## Adjusting pressure to reach a target Fermi velocity for ZrRu (CsCl type)

At which pressure does the Fermi velocity of ZrRu (CsCl type) come to 6.85 ×10⁵ m/s within 0.04 ×10⁵ m/s? This was determined from a series of PBEsol calculations performed with Quantum ESPRESSO. Runs are available at 0, 5, 10 and 20 GPa and at no other settings.

The initial setting of 0 GPa results in 6.35 ×10⁵ m/s. Since the first run was made at an extreme setting and the value obtained was too low, the remaining settings all lie on one side. Of these, 5 GPa is the next, and it gives 6.60 ×10⁵ m/s.

From the last two runs, a linear estimate puts the target at approximately 10.0 GPa. At 10 GPa, the closest available setting, the value is 6.84 ×10⁵ m/s. As this falls within the tolerance, the search stops, having taken three runs in total.